To find a maximum zone-centre phonon frequency without LO shift of 890 cm⁻¹, within 20 cm⁻¹, among 11 crystals of two elements, we calculate the maximum zone-centre phonon frequency without LO shift of single candidates in turn, with PET-OMat-S in UPET.

Each candidate's mean atomic mass is already available. The table below collects these values.

```
candidate     structure  mean atomic mass (u)
Al2Cu      antifluorite                 39.17
Si2Sn3              R3m                 82.46
Be12Ni           I4/mmm                 12.83
CoRu             P4/mmm                 80.00
RhRu3             P-6m2                101.53
RuMo             P4/mmm                 98.51
AlAs               Pa-3                 50.95
Fe2Ru              Fmmm                 70.92
Al5Ni2             R-3m                 36.04
ZnRh          CsCl type                 84.14
GeO2             rutile                 34.88
```

To choose the next candidate, we use a trend seen in earlier results for crystals of two elements: where the mean atomic mass is higher, the maximum zone-centre phonon frequency without LO shift is mostly lower. Our first candidate, RhRu3, has a maximum zone-centre phonon frequency without LO shift of 263 cm⁻¹. The value lies below the target. Moving to a lower mean atomic mass, we calculate Be12Ni, whose mean atomic mass is 12.83 u, and get 885 cm⁻¹. This is the crystal we were looking for, and the search ends here after two runs.